At what thickness of a film with (0001) faces does the electron affinity of SiO2 (P3_221) reach 4.189 eV, within 0.008 eV? Calculations with PBEsol+D3(BJ) in GPAW 26.7.0 answer the question. Before these calculations, the structures had already been relaxed with PBEsol. Runs were possible at a fixed set of values, namely 5.5, 9.1, 12.7 and 16.4 Å.

The first run, at 9.1 Å, gives 4.285 eV. So far the value is too high. To learn which way to move, we also run at 5.5 Å. That gives 4.342 eV. The change went the wrong way. The next run reverses course to 16.4 Å. It returns 4.186 eV. This meets the target closely enough, and the search ends.